# Search over pressure for a target density of Cd4SeS3 (P3m1)

It is to be determined at which pressure the density of Cd4SeS3 (P3m1) is 5.0 g/cm³, with a tolerance of 0.1 g/cm³. PBE calculations in the unnamed code are used for this. Runs are possible at 0, 2, 4 and 8 GPa and at no other settings.

A first run was made at 0 GPa, giving 4.8 g/cm³. With the value so far being too low, the search is moved towards 2 GPa, because pressure raises the density. This run gives 5.0 g/cm³. As the target is reached within the tolerance, the search is stopped. Two runs were made in all.